A search over the share of Pd replaced by Pt for the lattice parameter c of Pd2TeSeS2 (P2_1)

Using PBEsol as run in the unnamed plane-wave code, calculations are performed for Pd2TeSeS2 (P2_1) at several values of the share of Pd replaced by Pt until its lattice parameter c lies within 0.0004 Å of 5.7977 Å. Runs can be carried out only at 0, 25, 50, 75 and 100 %, so the answer has to be found among these settings.

The search begins at 25 %, where the result is 5.7986 Å.
This is too high, and a single run does not show which way the setting should move, so a second run is made at 75 %. It gives 5.7891 Å.
The runs at 25 % and 75 % fall on either side of the target, and so 50 %, lying between them, is chosen next. It yields 5.7977 Å.
This is close enough to the target to end the search, which took three runs in total.